# Adjustment of biaxial strain in the (11-20) plane to meet a volume per atom specification for SiGe6Sn (R3m)

The task is to locate the biaxial strain in the (11-20) plane at which SiGe6Sn (R3m) reaches a volume per atom of 24.193 Å³, with a tolerance of 0.050 Å³. Calculations were done with PET-OMAD-S in UPET. Runs are available only at -1, 0, +1 and +2 %.

Starting at 0 % yields 23.858 Å³. Current result: too low. It is known that stretching a crystal usually gives it more volume. That points to +2 %, which gives 24.551 Å³.

The next setting comes from a straight line through the last two runs, which hits the target at roughly +1.0 %. Nearest available is +1 %, with 24.199 Å³. That is within tolerance of the target, so the search stops here.